The minimum direct gap of AlInAsP (Pmm2) depends on the biaxial strain in the (001) plane. We seek the setting that gives 2.33 eV, within 0.01 eV, using calculations with PBE0@PBE in GPAW. It should be mentioned that the crystal structures had been relaxed with PBE before these values were calculated. The search is restricted to the settings at which runs can be performed, namely -3, -1.5, 0, +1.5 and +3 %.

A first calculation at +1.5 % gives a value of 2.20 eV. The value falls short of the target, but one run does not tell us which way to proceed. We therefore try 0 %, which gives 2.26 eV. Drawing a straight line through the two most recent points, we expect the target at roughly −1.8 %. The closest setting we can use is −1.5 %. It gives 2.30 eV. A straight line through the last two runs reaches the target at about −2.6 %. The nearest available setting is −3 %, which gives 2.33 eV. The result therefore meets the target within the tolerance. In total, four runs were needed.